Calculations with r2SCAN, carried out in VASP 6.6.1, are used to find the biaxial strain in the (111) plane at which SrS (rock salt) has a volume per atom of 28.14 Å³, to within 0.07 Å³. At settings other than 0, +1.5, +3 and +4.5 %, no runs could be done.

The first run, at 0 %, gives 27.66 Å³. It is known that stretching a crystal usually gives it more volume. With the current value too low, the search therefore moves to +1.5 %, where the result is 28.16 Å³.

Since this value satisfies the tolerance, the search terminates after two runs. Interpolation between the runs places a value of exactly 28.14 Å³ at about +1.44 %.